Matching a wanted shear modulus across crystals that contain phosphorus

Target: a shear modulus of 170.6 GPa within 4.0 GPa, among 10 crystals that contain phosphorus. Each candidate is calculated in turn with LDA in Quantum ESPRESSO. The volume per atom of the candidates, from earlier calculations:

| candidate | structure | volume per atom (Å³) |
|---|---|---|
| AlP | zinc blende | 20.038 |
| Ca2PI | R-3m | 27.291 |
| TaP | rock salt | 15.453 |
| GaBP2 | P-4m2 | 15.121 |
| GaP | zinc blende | 19.539 |
| TaP | I4_1md | 15.174 |
| BP | zinc blende | 11.339 |
| K2Mg2SbP | Imma | 26.737 |
| MgBe2P2 | P-3m1 | 13.665 |
| InP | zinc blende | 24.674 |

The search is guided by earlier results for crystals that contain phosphorus: where the volume per atom is larger, the shear modulus is mostly lower. Candidate 1 is GaBP2, with a shear modulus of 87.2 GPa. Since the result falls short, the next pick has a smaller volume per atom: BP at 11.339 Å³, yielding 168.3 GPa. Close enough to 170.6 GPa, so this is the crystal sought.